We ask which of 11 crystals that contain nitrogen has a density of 5.132 g/cm³, within 0.400 g/cm³, and calculate the density one candidate at a time with PBEsol in VASP 6.6.1.

The table lists the mean atomic mass of each candidate, which is already known.

```
candidate          mean atomic mass (u)
HfTi2CN2 (Imm2)                      52
Al3Ga2In3PN7 (Cm)                    43
Sr6BiAsN2 (Fm-3m)                    84
Ru2N (I4_1/amd)                      72
Sn2BrNF4 (Pmmm)                      51
Hf2TiN3 (R32)                        74
BN (rock salt)                       12
Hf2Ti2CN (I-4m2)                     80
TaWN2 (Pmm2)                         98
Ta4NbN5 (P-6m2)                      89
YAl5N6 (P2/m)                        26
```

Earlier results for crystals that contain nitrogen show that those with a higher mean atomic mass mostly have a higher density. This guides the choice of candidates.

1. We begin with Ta4NbN5, which gives 13.822 g/cm³.
2. The result exceeds the target. We therefore pick Al3Ga2In3PN7, whose mean atomic mass is lower at 43 u, and obtain 5.353 g/cm³.

This crystal is the one the search looks for, so it ends here.